This section records a search for the pressure at which the band gap of ZrO2 (P2_1/c) equals 4.236 eV to within 0.040 eV. All runs used PBE in CP2K 2026.2. For the structures I relied on a prior relaxation with PBEsol. My runs can be set up at 0, 4, 8, 12 and 16 GPa and nowhere else.

I started at 8 GPa, which gives 4.103 eV. This is below the target. To learn which way to go, I made a second run at 0 GPa and obtained 3.648 eV.

A straight line through the two latest runs points to about 10.3 GPa. The nearest available setting is 12 GPa, where I obtained 4.310 eV. Between the adjacent settings 8 GPa and 12 GPa, the results bracket 4.236 eV, but both miss it by more than the tolerance. The closest is 12 GPa, which gives 4.310 eV. Interpolating linearly, I would expect 4.236 eV at about 10.6 GPa.